# Searching crystals that contain technetium for a target maximum zone-centre phonon frequency without LO shift

The aim is to find, among 8 crystals that contain technetium, one with a maximum zone-centre phonon frequency without LO shift of 273 cm⁻¹ to within 20 cm⁻¹. Each candidate was calculated in turn with PBEsol in VASP. Known values of the mean atomic mass for the candidates are as follows.

| candidate | mean atomic mass (u) |
|---|---|
| AlTc2 (I4/mmm) | 73.66 |
| RbTcO4 (I4_1/a) | 41.08 |
| TcSi (P2_13) | 62.54 |
| TlTcO4 (I4_1/a) | 60.90 |
| KTcS4 (I4_1/a) | 44.06 |
| KTcO4 (I4_1/a) | 33.35 |
| TiTc (CsCl type) | 72.43 |
| AgTcO4 (I4_1/a) | 44.81 |

For crystals that contain technetium, earlier results show that a higher mean atomic mass mostly goes with a lower maximum zone-centre phonon frequency without LO shift. The choice of candidate follows this.

For TcSi, the first candidate, the maximum zone-centre phonon frequency without LO shift is 439 cm⁻¹. That is too high, so next is a crystal with a higher mean atomic mass: TiTc, at 72.43 u. It gives 274 cm⁻¹. This meets the target of 273 cm⁻¹, so it is the crystal in question.